**Setting the volume per atom of HgTe (zinc blende) by adjusting the share of Te replaced by Se**

At which share of Te replaced by Se does the volume per atom of HgTe (zinc blende) come to 30.91 Å³, within 0.30 Å³? This is determined here with Stillinger-Weber calculations carried out in LAMMPS. It should be kept in mind that the runs are restricted to the settings 0, 25, 50, 75 and 100 %.

The first calculation, at 0 %, gives 33.70 Å³. With the first run at an extreme setting and its value too high, all remaining choices lay on one side. Of these, 25 % was taken next. Its result was 32.25 Å³. The last two runs define a straight line that crosses the target at about 48 %. Of the available settings, 50 % is closest, and it yields 30.84 Å³. This result lies close enough to the target, so no further runs are needed.

The table below lists all of the runs described above, in the order in which they were carried out.

```
share replaced (%)	volume per atom (Å³)
0	33.70
25	32.25
50	30.84
```